## On the pressure required for a chosen Young's modulus in CaMgC2O6 (R-3)

The aim is to find the pressure at which CaMgC2O6 (R-3) has a Young's modulus of 118.8 GPa, to within 1.0 GPa. Each run uses PBEsol in VASP. No setting other than 0, 4, 8 and 12 GPa is available for a run.

The first run, at 4 GPa, gives 129.2 GPa. This is too high, and one run does not show which direction to take. A second run at 8 GPa gives 137.4 GPa. A straight line through the last two runs reaches the target at about -1.1 GPa. The nearest available setting is 0 GPa, which gives 118.8 GPa. The search ends here, after three runs. The result is within the tolerance.